Search among crystals that contain nitrogen for a given mean nearest-neighbour distance

Which of 13 crystals that contain nitrogen has a mean nearest-neighbour distance of 1.92 Å, within 0.03 Å? Candidates are calculated one at a time with PET-OMat-S+D3(BJ) in UPET. The mean atomic mass of each candidate is already known:

```
candidate,mean atomic mass (u)
GaIn2N3 (P3m1),56.90
ScAlGa2N4 (Pm),33.43
ZnHgNCl (P3m1),78.86
Sc5AlN6 (P4/mmm),27.98
LuN (rock salt),94.49
InB3N4 (Imm2),25.41
Hf2SN2 (P-3m1),83.41
AlB7N8 (P-6m2),13.42
Si3C3N8 (R3),16.60
Sc2AlIn2N5 (R3m),41.66
Na2VNO6 (R32),20.69
Bi4BrNO4 (C2/m),99.38
GeSn2N4 (P2_1/m),52.30
```

For crystals that contain nitrogen, the mean nearest-neighbour distance is mostly larger where the mean atomic mass is higher, according to earlier results. The next candidate is chosen on this basis. LuN comes first and gives 2.36 Å. Since the value is too high, the next candidate is GeSn2N4, whose mean atomic mass is lower (52.30 u). Result: 1.93 Å. The crystal therefore meets the target 1.92 Å, which completes the search.